At which biaxial strain in the (110) plane does the band gap of Cs3Sb (Fm-3m) reach 0.73 eV, within 0.01 eV? Calculations with PBE+D3(BJ) in CP2K are used to answer this question. Calculations are available only at the following settings: 0, +0.8, +1.6 and +2.4 %.

The search begins at 0 %, where the result is 0.78 eV. With the extreme setting of the first run giving too high a result, every remaining candidate lay on a single side of it. Of these, +1.6 % was tried next, and the calculation returned 0.68 eV. A linear estimate from the two most recent results points to roughly +0.80 %. The closest setting that can be used is +0.8 %, and it yields 0.73 eV. With this result inside the tolerance, the search is complete after three runs.